### Finding the pressure that gives MgTi2O4 (spinel) a set volume per atom

For MgTi2O4 (spinel), the pressure that gives a volume per atom of 10.16 Å³, within 0.05 Å³, is sought with LDA calculations in SIESTA 5.4.2. The search is limited to runs at 0, 2.5, 5 and 10 GPa.

At 0 GPa, the result is 10.49 Å³. So far the result is too high, and pressure lowers the volume per atom. The search therefore moves to 5 GPa: 10.24 Å³. The step helped but fell short. A run further on, at 10 GPa, yields 10.01 Å³. Neither 5 GPa nor 10 GPa gives a result within tolerance of the target, 10.16 Å³, although the target lies between their results. The nearer one is 5 GPa (10.24 Å³). By a straight line between the two, the target would be reached at about 6.7 GPa.